The aim is to find the biaxial strain in the (100) plane at which BiSb3Te5Se (Cm) has a mean nearest-neighbour distance of 2.9854 Å, within 0.0020 Å. The runs were made with MACE-MPA-0+D3(BJ) in MACE. The choice is limited to -2.4, -1.2, 0, +1.2 and +2.4 %, since these are the only settings at which runs can be made.

The result of the first run, at +2.4 %, is 2.9913 Å. It is known that stretching a crystal usually moves its atoms apart. As the value obtained so far is too high, the search moves to +1.2 %, and the result there is 2.9842 Å. This is close enough to the target to fall within the tolerance, and the search finishes with two runs. An interpolation between the runs places the exact value of 2.9854 Å at about +1.40 %.